# Finding the biaxial strain in the (10-10) plane that gives GaIn2N3 (P-3m1) a set mean nearest-neighbour distance

At which biaxial strain in the (10-10) plane does the mean nearest-neighbour distance of GaIn2N3 (P-3m1) come to 2.201 Å, within 0.003 Å? We find out with LDA in VASP. The runs exist for 0, +0.75, +1.5 and +2.25 %, and for no other settings.

At 0 % the calculation gives 2.216 Å. The first run used a setting at one end of the range and gave a value that is too high. Only settings on one side remain. The next run therefore uses +1.5 %, which gives 2.181 Å. We draw a straight line through the last two results. It hits the target near +0.64 %. We run at +0.75 %, the closest setting, and get 2.199 Å. That is close enough to 2.201 Å, and we stop here after three runs.